The task is to find, among 11 crystals that contain aluminium, a crystal whose shear modulus is 148.5 GPa, with a tolerance of 3.0 GPa. Each candidate is calculated in turn using PET-OMat-S in UPET 0.3.1. Previous calculations provide the formation energy of each candidate, and the table below gathers them together.

```
candidate            formation energy (eV/atom)
Al2NiAgSn2 (P-6m2)                       0.0787
YScAlN3 (Pmmm)                          −1.4588
AlIn2P3 (I-4m2)                         −0.3516
Sc4Al3N7 (Cm)                           −1.5588
AlBPN (P3m1)                            −0.7740
Al4Co2RhRu (Pmm2)                       −0.7394
AlInB4P3N3 (Cm)                         −0.2296
Al6Co3Ni2Ag (P-3m1)                     −0.4529
Nb4AlGaC2 (P-6m2)                       −0.5420
YSc2Al2N5 (R-3m)                        −1.5137
Al2GaSbP2 (Cm)                          −0.3752
```

For crystals that contain aluminium, previous results indicate that the shear modulus is mostly lower where the formation energy is higher. The search makes use of this when choosing the next crystal.

1. First, Al2GaSbP2 is calculated, giving 39.5 GPa.
2. As the result lies below the target, the next choice is Sc4Al3N7, with a lower formation energy of −1.5588 eV/atom. It gives 147.8 GPa.

The result fits the target, so this is the crystal in question. In all, two runs were made.